The question was which pressure brings the volume per atom of LiBr (rock salt) to 15.33 Å³, give or take 0.60 Å³. I answered it with PBE runs in the unnamed plane-wave code. We can only run it at -2, -1, 0, 1.8, 4.2, 9, 18, 30, 45 and 60 GPa.

I started at 0 GPa. That gave 20.92 Å³. The value is too high. From physics, pressure lowers the volume per atom. So the next run uses 9 GPa. The result is 16.84 Å³. That went the right way, but not far enough. Next was 18 GPa, further on. It gave 14.95 Å³. This lies within the tolerance of the target. The search took three runs.